Protocol: finding a chosen change in volume per atom within a set of hafnium-doped crystals that contain oxygen

Target: a change in volume per atom of 1.701 %, within 0.200 %, among 14 hafnium-doped crystals that contain oxygen. Method: PBE in the unnamed code, one candidate per run. The following values of distance to the site's neighbours come from earlier calculations on the candidates.

| candidate | crystal structure | defect | mean distance to neighbours (Å) |
|---|---|---|---|
| Zr3TiO8 | I-42m | Hf-doped, cell of 48 atoms | 2.0537 |
| TaNbO5 | Immm | Hf-doped, cell of 28 atoms | 2.0538 |
| ScAl2InO6 | R3 | Hf-doped, cell of 40 atoms | 2.1263 |
| LuYAl2O6 | Imm2 | Hf-doped, cell of 40 atoms | 2.1945 |
| TaNbAl2O8 | Pnc2 | Hf-doped, cell of 48 atoms | 2.0990 |
| ZrO2 | P2_1/c | Hf-doped, cell of 24 atoms | 2.1646 |
| VO2 | P4_2/mnm | Hf-doped, cell of 24 atoms | 2.0738 |
| V2ZnO6 | C2 | Hf-doped, cell of 36 atoms | 1.9427 |
| ZrTiPb2O6 | Pmm2 | Hf-doped, cell of 40 atoms | 2.0576 |
| TiCoO3 | R-3 | Hf-doped, cell of 40 atoms | 2.0927 |
| La4Ti3O12 | R-3 | Hf-doped, cell of 38 atoms | 2.1383 |
| TaNb2BiO10 | Amm2 | Hf-doped, cell of 28 atoms | 2.0118 |
| YScTa2O8 | P2 | Hf-doped, cell of 48 atoms | 2.1289 |
| In2SiGeO7 | Cm | Hf-doped, cell of 44 atoms | 2.1087 |

For hafnium-doped crystals that contain oxygen, earlier results suggest that the distance to the site's neighbours and the change in volume per atom mostly move in opposite directions. Candidates with a larger distance to the site's neighbours are therefore expected to have a smaller change in volume per atom.

The first candidate is Hf-doped ZrO2, with a change in volume per atom of -0.202 %. The value is too low. We move to a smaller distance to the site's neighbours and take Hf-doped TiCoO3 (2.0927 Å), which gives 1.669 %. This value satisfies the tolerance, and the search among the crystals stops with this one.